Setting the transverse strain of AlGaIn2Sb2As2 (Cm) through the strain along [001] under uniaxial stress

Which strain along [001] under uniaxial stress brings the transverse strain of AlGaIn2Sb2As2 (Cm) to 0.412 % within 0.040 %? PBEsol runs in VASP 6.6.1 decide it. The settings are limited to -1.6, -0.8, +0.8 and +1.6 %.

The first setting, -0.8 %, gives 0.212 %.
The result so far is too low, and a crystal that is stretched in one direction usually shrinks across it. -1.6 % is therefore next and gives 0.424 %.
That meets the target of 0.412 % within tolerance after two runs. Search complete.